For CaLi2SiO4 (I-42m), I searched for the pressure that gives a change in volume per atom of -6.078 % within 0.300 %, using rigid-ion Morse in LAMMPS 22 Jul 2025. There are no runs outside 2.5, 5, 7.5 and 10 GPa, so intermediate settings cannot be checked.

Starting at 10 GPa gives -7.487 %. Too low at the extreme setting means the remaining settings are all on one side. The next run uses 5 GPa and returns -4.253 %. Fitting a line through the last two results puts the target near 7.8 GPa. I ran the nearest setting, 7.5 GPa: -5.963 %. That is within the tolerance of the target, so the search stops here after three runs.